# Finding the biaxial strain in the (0001) plane that gives Ti2SiGe (P-6m2) the wanted volume per atom

I want to know at what biaxial strain in the (0001) plane the volume per atom of Ti2SiGe (P-6m2) comes to 17.49 Å³, within 0.02 Å³, and I determine this from r2SCAN calculations run in VASP. For this check, calculations are possible at -2.4, -1.6, -0.8 and 0 % only, and I cannot add intermediate settings.

At -1.6 % the result is 17.17 Å³.

It is known that stretching a crystal usually gives it more volume. The value I have is too low, so I stepped to -0.8 % on the appropriate side and obtained 17.33 Å³.

A linear estimate from the last two points puts the target near 0.00 %. I ran the closest setting, 0 %, and got 17.50 Å³.

This is close enough to the target of 17.49 Å³, and the search ends after three runs.